To find which of 10 crystals that contain sulfur reached a formation energy of −2.34 eV/atom, within 0.07 eV/atom, candidates were calculated singly with PBEsol in the unnamed code.

Previous calculations supplied the starting point, namely the mean nearest-neighbour distance of each candidate, listed here.

| candidate | mean nearest-neighbour distance (Å) |
|---|---|
| Pb4TeSO10 (Cm) | 1.90 |
| Sn6Te3SeS2 (Pmmm) | 3.02 |
| TiPbS3 (cubic perovskite) | 2.55 |
| TiS2 (rutile) | 2.35 |
| IrS2 (rutile) | 2.31 |
| BaSO4 (Cmcm) | 1.69 |
| LiNbS3 (R3c) | 2.36 |
| Pb2SO5 (C2/m) | 1.79 |
| Hg6Te3SeS2 (Pmmm) | 2.87 |
| MgSO4 (Cmcm) | 1.57 |

Earlier results for crystals that contain sulfur showed that those with a larger mean nearest-neighbour distance mostly had a higher formation energy, and this guided the choice.

The first candidate was Sn6Te3SeS2, with a formation energy of −0.30 eV/atom. The value was too high, pointing to a smaller mean nearest-neighbour distance. The next candidate, BaSO4 with 1.69 Å, gave −2.33 eV/atom. With that result, the search had found its crystal after two runs.